It is to be found which of 9 crystals of 5 elements reaches a volume per atom of 42.5 Å³ to within 0.8 Å³. For this, PET-MAD-S 1.6 calculations in UPET are run on one candidate at a time.

For all candidates, the mean atomic mass is known in advance. The values are given in the following table.

```
candidate,mean atomic mass (u)
YScGaInN4 (P2/m),47
AlGa3In4PN7 (Pm),52
SnPb4TeSeS3 (Imm2),125
Zn3CuSiSn3P8 (C2),56
ZnCdSnPbAs4 (I-4),100
Cs2CdSnBr2Cl4 (I4/mmm),80
Al2In8Sb3AsP6 (Pm),80
Al2GaIn2B3P8 (Pm),40
CsRbSnI5Cl (Imm2),112
```

The selection is guided by a trend seen in earlier results for crystals of 5 elements: where the mean atomic mass is higher, the volume per atom is mostly larger as well.

A first calculation was made for Cs2CdSnBr2Cl4, giving 33.4 Å³. To bring the result up, a candidate with a higher mean atomic mass is needed. The next calculation is for CsRbSnI5Cl, with a mean atomic mass of 112 u, and gives 42.5 Å³. The result matches the target, 42.5 Å³, and this crystal is accepted. The search is completed after two runs.